Which biaxial strain in the (001) plane gives Hg8Te7Se (Pmm2) an in-plane stress of −0.5 GPa, to a tolerance of 0.1 GPa? Runs with PET-OMAD-S in UPET settle the question. The settings open to calculation are restricted to -2.4, -1.2, +1.2 and +2.4 %.

The search begins at −2.4 %, which gives −0.8 GPa.

The value so far is too low. Since more stretching needs more tensile stress, the next setting is −1.2 %, which gives −0.3 GPa. The search ends without a setting within the tolerance. Neighbouring settings −2.4 % and −1.2 % give results on either side of −0.5 GPa. Of these, −1.2 % is closer, with −0.3 GPa. Interpolating linearly places the target at about −1.7 %.